Calculations with VASP 6.6.1, using PBE+D3, are employed to determine the biaxial strain in the (0001) plane at which the mean nearest-neighbour distance of Zn2PCl (P3m1) equals 2.361 Å to within 0.001 Å. Calculations are, however, available only at 0, +1, +2 and +3 %, so the answer must be drawn from these settings alone.

We begin at +3 %, which gives 2.370 Å. Because stretching a crystal usually moves its atoms apart, a value that is too high indicates which side of the range to explore. The next run, at +1 %, yields 2.352 Å. On a linear estimate, the target should be met at approximately +2.0 %. The closest setting on offer is +2 %, and there the result is 2.361 Å. With the target met to within the tolerance, nothing further is required.

The runs described above are listed in the table below, in the order in which they were carried out.

```
strain (%)  mean nearest-neighbour distance (Å)
3                                         2.370
1                                         2.352
2                                         2.361
```